At which biaxial strain in the (0001) plane does the mean nearest-neighbour distance of WSeS (P-3m1) reach 2.446 Å, within 0.001 Å? This is answered here by calculations with PBE+D3(BJ) in VASP. Calculations are available only at the following settings: -2, -1, 0, +1 and +2 %.

The search starts at 0 %, and the value there is 2.452 Å. The value so far is too high. Since stretching a crystal usually moves its atoms apart, the next setting to try is -1 %, which gives 2.446 Å. Since this lies within the tolerance, the search is finished.